For Co2NiPtSi4 (Pm), we search for the pressure that gives a change in volume per atom of −0.75 % within 0.10 %. The calculations use PBE in VASP. Only the settings 1.5, 3, 4.5 and 6 GPa are open to calculation.

At 3 GPa, the first run yields −1.59 %. This lies below the target, and a single run does not show which way to go, so we make a second run at 4.5 GPa, which gives −2.33 %. The last two runs, joined by a straight line, point to about 1.3 GPa. At 1.5 GPa, the nearest available setting, the result is −0.81 %. The value falls within the tolerance, and the search concludes here.